A survey of crystals that contain oxygen in search of a wanted density

We want to find, among 10 crystals that contain oxygen, one whose density is 4.43 g/cm³ to within 0.10 g/cm³. Each candidate is calculated in turn with r2SCAN+D4 in the unnamed code. Below we list the mean atomic mass of all candidates, which is already known.

| candidate | structure | mean atomic mass (u) |
|---|---|---|
| Li2O | antifluorite | 9.96 |
| Mg3ZnO4 | P4/mmm | 25.29 |
| BaCaO4 | P2_1/c | 40.23 |
| Ga2O3 | R-3 | 37.49 |
| LaClO | P4/nmm | 63.45 |
| SrCa3O4 | Pm-3m | 33.98 |
| NaGaO2 | P3m1 | 31.18 |
| Li3InO2 | Cmme | 27.94 |
| LiBiO2 | P4mm | 61.98 |
| Be4SO3 | P-43m | 14.51 |

In earlier results for crystals that contain oxygen, the mean atomic mass and the density mostly rise together, those with a higher mean atomic mass having a higher density. We follow this trend in choosing.

The search opens with Li3InO2, whose density is 3.34 g/cm³.

That falls short, so a crystal with a higher mean atomic mass is next. For BaCaO4, with a mean atomic mass of 40.23 u, we find 4.46 g/cm³.

It matches the target of 4.43 g/cm³, and the search stops with this crystal.